This search looks among 12 crystals of space group P3m1 that contain phosphorus for one whose volume per atom equals 21.052 Å³, within 0.500 Å³. Candidates are calculated one after the other with SevenNet-0 in SevenNet 0.13.0. The following table gives the mean atomic mass of every candidate, which is known in advance.

\begin{tabular}{lr}
\hline
candidate & mean atomic mass (u) \\
\hline
In3P2N & 70.1 \\
InPN2 & 43.5 \\
Al3SbP2 & 44.1 \\
Ga3P2N & 47.5 \\
Li3LaBiP & 66.6 \\
TaWMoP3 & 92.3 \\
Al6PN5 & 21.9 \\
B2SbP & 43.6 \\
CoNiAsP & 55.9 \\
GaIn2As2P & 80.0 \\
In3TlP4 & 84.1 \\
Al3P2N & 26.2 \\
\hline
\end{tabular}

Among crystals of space group P3m1 that contain phosphorus, a higher mean atomic mass has mostly gone with a larger volume per atom in earlier results. This trend guides the choice of candidates.

Starting with In3P2N, the calculated volume per atom is 22.583 Å³.

To bring the value down, the next candidate should have a lower mean atomic mass. The choice is Li3LaBiP, at 66.6 u, which gives 21.263 Å³.

With this result inside the tolerance, the crystal is identified, and the workflow stops after two runs.